## Identifying a crystal with the target defect formation energy among oxygen interstitials

We search 12 oxygen interstitials for a defect formation energy of -3.27 eV, within 0.30 eV, with one PBE calculation in CP2K 2026.2 per candidate. From earlier calculations, the candidates have the following maximum shifts of a host atom.

```
candidate,crystal structure,defect,max. shift of a host atom (Å)
SiGe2Sn,P-4m2,"O interstitial, cell of 33 atoms",0.579
ZnGeAs2,I-42d,"O interstitial, cell of 33 atoms",0.500
ZnAl6Pd,Pmmm,"O interstitial, cell of 33 atoms",0.137
CaHfAs2,R-3m,"O interstitial, −0.5% biaxial strain in the (0001) plane, cell of 29 atoms",0.367
BaSr2Ti3O9,P4/mmm,"O interstitial, cell of 31 atoms",0.476
ZrSO,P4/nmm,"O interstitial, cell of 25 atoms",0.510
ZnSe,zinc blende,"O interstitial, cell of 33 atoms",0.749
K2PtC2,P-3m1,"O interstitial, cell of 31 atoms",0.631
Si2GeSn3,P3m1,"O interstitial, cell of 25 atoms",0.514
MgO,R-3m,"O interstitial, −2.4% biaxial strain in the (111) plane, cell of 33 atoms",0.689
Cs4TiGeCl12,R-3m,"O interstitial, cell of 37 atoms",1.086
Hf3SnO8,P-43m,"O interstitial, cell of 25 atoms",1.127
```

Previous results for oxygen interstitials link a larger maximum shift of a host atom mostly to a higher defect formation energy, and the choice is based on this.

The O interstitial in ZnSe comes first and gives 0.36 eV. Since the result is too high, we turn to a smaller maximum shift of a host atom and take the O interstitial in BaSr2Ti3O9 (0.476 Å). It gives 4.57 eV. Against the rule of thumb, the O interstitial in BaSr2Ti3O9 moved the result away from the target. The maximum shift of a host atom is evidently not the only factor, and the search goes on. Being too high, the result calls for a smaller maximum shift of a host atom. The O interstitial in ZnAl6Pd, with 0.137 Å, gives -3.24 eV. The search therefore ends here, with this crystal as the one sought.